Finding the biaxial strain in the (001) plane that gives Mo2SeS3 (P2_1/m) a target band gap

The target is a band gap of 0.99 eV for Mo2SeS3 (P2_1/m), with a tolerance of 0.02 eV, and the setting to be varied is the biaxial strain in the (001) plane. The calculations are done with r2SCAN+D3(BJ) in VASP. Only the settings -2.4, -1.2, 0, +1.2 and +2.4 % are available for the runs.

The first calculation, at 0 %, gives 0.92 eV. Because the result is too low and a single run cannot reveal the direction to take, a further calculation follows at +2.4 %. It gives 0.58 eV. The result moved away from the target rather than towards it. A run on the other side, at -1.2 %, gives 0.98 eV. With this result the target of 0.99 eV is met within the tolerance, and the search ends.

The table below lists all of the runs described above, in the order in which they were carried out.

<table>
<tr><th>strain (%)</th><th>band gap (eV)</th></tr>
<tr><td>0</td><td>0.92</td></tr>
<tr><td>2.4</td><td>0.58</td></tr>
<tr><td>-1.2</td><td>0.98</td></tr>
</table>